For AlSb (zinc blende), the strain along [110] under uniaxial stress that gives a mean nearest-neighbour distance of 2.6936 Å, within 0.0002 Å, is sought with PBE calculations in GPAW. The search is limited to runs at -1.6, -0.8, 0, +0.8 and +1.6 %.

At 0 %, the result is 2.6926 Å. So far the result is too low, and stretching a crystal usually moves its atoms apart. The search therefore moves to +0.8 %: 2.6931 Å. A straight line through the last two runs reaches the target at about +1.60 %. The nearest available setting, +1.6 %, gives 2.6936 Å. That is close enough to 2.6936 Å, within tolerance, so no further run is made.